**A crystal with a chosen Debye temperature, picked from crystals that contain aluminium**

This entry searches 11 crystals that contain aluminium for one with a Debye temperature of 966 K, within 20 K. Candidates are calculated one by one with r2SCAN in VASP.

From earlier calculations, the candidates have the following values of volume per atom.

| candidate | volume per atom (Å³) |
|---|---|
| Al2In2SbAs3 (Pm) | 27.139 |
| AlGa2SbAs2 (P3m1) | 24.824 |
| Al2NiRu (Heusler) | 12.515 |
| AlIn3As3N (P3m1) | 23.590 |
| AlB2Sb3 (Imm2) | 21.646 |
| Al2Ga2SbAs3 (Cmm2) | 24.352 |
| AlGaAsP (I2_12_12_1) | 21.539 |
| AlGa4As5 (I-4) | 22.781 |
| AlN (zinc blende) | 10.411 |
| AlGaIn2Sb4 (Pmm2) | 32.079 |
| TiAlFeCo (F-43m) | 11.957 |

For crystals that contain aluminium, earlier results indicate that the Debye temperature is mostly lower where the volume per atom is larger. The search uses this to decide which candidate to try.

The search starts with AlB2Sb3. The result is 395 K. The result is below the target. AlN has a smaller volume per atom (10.411 Å³) and is tried next. It gives 970 K. This is the one that was looked for, with the target of 966 K met.